For ZnGeN2 (R-3m), the aim was to find the biaxial strain in the (10-10) plane at which the mean nearest-neighbour distance reaches 2.073 Å, to within 0.001 Å. The calculations were made with PET-OMAD-S in UPET. Please keep in mind that the runs are restricted to 0, +0.5, +1 and +1.5 %.

The starting point was +1.5 %, where the result was 2.063 Å. +1 % was tried next, because the first run, made at the end of the range of settings, gave a value that was too low and left candidates on one side only. It gave 2.069 Å.

On a straight line through the two latest runs, the target falls at about +0.67 %. The run at +0.5 %, the closest available, gave 2.073 Å. As this is within the tolerance, no further runs were needed. The search took three runs in total.